### The pressure at which Ni6Si2Ge (P-6) attains a specified mean nearest-neighbour distance

This brief records a search for the pressure that brings the mean nearest-neighbour distance of Ni6Si2Ge (P-6) to 2.348 Å, to within 0.002 Å, using PBE as implemented in VASP 6.6.1. Calculations are available only at the following settings: 0, 5, 10, 15 and 20 GPa.

A first calculation is made at 10 GPa, with the result 2.324 Å. At this stage the result is too low. It is known that pressure usually brings the atoms closer together. The search therefore moves to 5 GPa, where the value is 2.334 Å.

A linear estimate from the last two results places the target near −2.0 GPa. At 0 GPa, the closest setting available, the value is 2.348 Å. This meets the target within the tolerance. The search concludes after three runs.

All runs are summarised in the following table in chronological order.

```
pressure (GPa),mean nearest-neighbour distance (Å)
10,2.324
5,2.334
0,2.348
```